Target: a minimum direct gap of 2.9 eV within 0.2 eV, among 12 crystals that contain caesium. Each candidate is calculated in turn with PBE0@PBE in GPAW 26.7.0. Structures had been relaxed with PBE before these calculations.

The mean atomic mass of each candidate is already known:

```json
[
  {"candidate": "CsSrBr3", "structure": "Pnma", "mean atomic mass (u)": 92.05},
  {"candidate": "CsLaNF", "structure": "R3m", "mean atomic mass (u)": 76.21},
  {"candidate": "Cs4HI2F", "structure": "Cmmm", "mean atomic mass (u)": 100.68},
  {"candidate": "CsAgH4SO5", "structure": "Cm", "mean atomic mass (u)": 29.74},
  {"candidate": "CsNaSe", "structure": "P4/nmm", "mean atomic mass (u)": 78.29},
  {"candidate": "Cs2YAuCl6", "structure": "Fm-3m", "mean atomic mass (u)": 76.44},
  {"candidate": "Cs4HCl2F", "structure": "Cmmm", "mean atomic mass (u)": 77.82},
  {"candidate": "CsLiWO4", "structure": "F-43m", "mean atomic mass (u)": 55.38},
  {"candidate": "Cs2Se3", "structure": "Cmc2_1", "mean atomic mass (u)": 100.55},
  {"candidate": "CsSrCl3", "structure": "P1", "mean atomic mass (u)": 65.38},
  {"candidate": "Cs2PtI3Cl3", "structure": "R3m", "mean atomic mass (u)": 105.33},
  {"candidate": "Cs2NaBiF6", "structure": "Fm-3m", "mean atomic mass (u)": 61.18}
]
```

In earlier results for crystals that contain caesium, the minimum direct gap is mostly smaller where the mean atomic mass is higher. Candidates are chosen accordingly.

Starting with CsAgH4SO5 gives 5.8 eV.

To bring the value down, CsSrCl3 with a higher mean atomic mass (65.38 u) is calculated next: 7.2 eV.

CsSrCl3 moved the result away from the target, so the mean atomic mass is not the only factor. The search continues. To bring the value down, Cs4HI2F with a higher mean atomic mass (100.68 u) is calculated next: 4.8 eV.

This is too high, so a crystal with a higher mean atomic mass comes next: Cs2PtI3Cl3, with 105.33 u. It gives 2.8 eV.

The value falls inside the tolerance, so the search stops with this crystal.